Screening crystals that contain hafnium for a specified formation energy

Aim: to find which of 12 crystals that contain hafnium has a formation energy of −2.656 eV/atom, within 0.100 eV/atom. The formation energy is calculated with r2SCAN in the unnamed plane-wave code, one candidate at a time.

The candidates and their mean nearest-neighbour distance, as obtained in earlier calculations, are set out below.

| candidate | structure | mean nearest-neighbour distance (Å) |
|---|---|---|
| Hf3Al3C5 | P6_3/mmc | 2.126 |
| Zr3HfSi8 | Cm | 2.564 |
| HfO2 | Pca2_1 | 2.060 |
| Hf2Sn3O10 | Cmmm | 2.068 |
| Sr2HfTiO6 | Pmm2 | 2.093 |
| Hf2VCN2 | P3m1 | 2.172 |
| HfV3Co4 | Im-3m | 2.568 |
| ZrHfTi2O8 | P2 | 1.949 |
| HfTi2MoN4 | P4mm | 2.105 |
| Ba2HfTiSe6 | Fm-3m | 2.757 |
| ZrHf3N4 | P4/mmm | 2.257 |
| HfTiSi2 | P4/mmm | 2.615 |

Within crystals that contain hafnium, the mean nearest-neighbour distance and the formation energy have so far tended to rise together, those with a larger mean nearest-neighbour distance mostly having a higher formation energy. This informs the selection.

Candidate 1: Hf3Al3C5. Result: −0.764 eV/atom.

This is too high, so a crystal with a smaller mean nearest-neighbour distance is taken next: ZrHfTi2O8, with 1.949 Å. It gives −3.509 eV/atom.

The last two results, taken on a straight line, point to a mean nearest-neighbour distance of about 2.004 Å. The next candidate is therefore HfO2 (2.060 Å), giving −3.782 eV/atom.

HfO2 does not follow the working rule: its result lies further from the target. The mean nearest-neighbour distance cannot be the whole story, so the search proceeds. Since the value lies below the target, HfTi2MoN4 is chosen for its larger mean nearest-neighbour distance of 2.105 Å. Its result is −1.476 eV/atom.

Since the value lies above the target, Hf2Sn3O10 is chosen for its smaller mean nearest-neighbour distance of 2.068 Å. Its result is −2.612 eV/atom.

The search stops at Hf2Sn3O10, whose result of −2.612 eV/atom meets the target. Total: five runs.